Finding the pressure that gives Al4CuRh (Cmmm) its target lattice parameter a

The question for Al4CuRh (Cmmm) is at which pressure its lattice parameter a reaches 5.336 Å, within 0.006 Å. We answer it with PBEsol calculations in Quantum ESPRESSO. Keep in mind that the calculations can only be done at 0, 5, 10 and 15 GPa.

At 0 GPa, the first result is 5.444 Å. So far the result is too high. We know that pressure usually shortens the lattice parameters, so that points to 10 GPa as the next setting. It gives 5.368 Å. A straight line through the last two runs reaches the target at about 14.2 GPa. The nearest available setting is 15 GPa, which gives 5.334 Å. That result is within the tolerance, which wraps up the search after three runs.